Question: at which biaxial strain in the (0001) plane does LaYCl6 (P-6) reach a minimum direct gap of 3.857 eV, to within 0.005 eV? The answer comes from PBE calculations run in VASP 6.6.1. These calculations start from structures that were relaxed with r2SCAN beforehand. Keep in mind that results exist only at 0, +1, +2 and +3 %.

Starting at 0 %, we get 3.960 eV. An extreme setting was tried first. The value there is too high. Only one direction is left open. Setting +2 % is run next. It yields 3.886 eV. From the last two runs, a linear estimate gives roughly +2.8 %. The next run is at +3 %, the nearest available, and gives 3.858 eV. Done: +3 % gives 3.858 eV, which meets the target of 3.857 eV. In all, the search needed three runs.

Here are all the runs described above, in the order they were made.

```
strain (%)  minimum direct gap (eV)
0                             3.960
2                             3.886
3                             3.858
```